The target was a band gap of 0.81 eV for Zn5CdSe6 (P3m1), within 0.04 eV, reached by varying the share of Zn replaced by Mg. The calculations used LDA in the unnamed code. Runs were possible only at 0, 20, 60, 80 and 100 %.

The search started at 80 %, which gave 1.43 eV. The value was above the target. With a single run the direction was unknown, so a second run followed at 60 %, giving 1.21 eV.

The last two results, joined by a straight line, pointed to about 24 %. The nearest setting was 20 %, which gave 1.06 eV. Since the last step had not gone far enough, the search continued to 0 %, which gave 0.84 eV. As this lay within the tolerance, the search stopped here, having used four runs.